**Matching a wanted electron affinity within sheets that contain tin**

I searched 9 sheets that contain tin for an electron affinity of 5.4 eV, allowing 0.1 eV either way, calculating one candidate at a time with r2SCAN+rVV10 in VASP. The geometries were relaxed with PBE+D3(BJ) in a separate step before I ran these calculations. Each candidate's band gap is known from earlier calculations and is given in the following table.

```
candidate,form,band gap (eV)
SnO,3 layers,1.955
HfSn2S6,2 layers,1.290
SiSn3S8,2 layers,1.505
HfSn3Se8,3 layers,0.528
SnPbI6,2 layers,0.925
SnPbO2,4 layers,0.910
ZrSnS4,4 layers,0.307
Pt2SnSe6,2 layers,0.607
TiSn3Se8,2 layers,0.368
```

In my earlier results for sheets that contain tin, those with a larger band gap mostly have a smaller electron affinity. I used this to guide the choice, but only within sheets that contain tin. I calculated SnO first. The result was 3.3 eV. Too low. I picked SnPbI6 next, with a smaller band gap of 0.925 eV, and obtained 5.4 eV. SnPbI6 gives 5.4 eV, close enough to 5.4 eV. In total I needed two runs.